Setting the density of Zr2TaNbN4 (P-6m2) by adjusting the biaxial strain in the (11-20) plane

This search targets a density of 9.627 g/cm³ (within 0.010 g/cm³) for Zr2TaNbN4 (P-6m2) by varying the biaxial strain in the (11-20) plane. All runs use PBEsol in CP2K 2026.2. For this question I was limited to -0.75, 0, +0.75 and +1.5 %.

My first run, at +1.5 %, gives 9.429 g/cm³.

At this point my result was too low. It is known that stretching a crystal usually lowers its density, so the next setting I chose was 0 %, and it yielded 9.625 g/cm³. The result agrees with 9.627 g/cm³ within the tolerance, which concluded the search. In total I made two runs.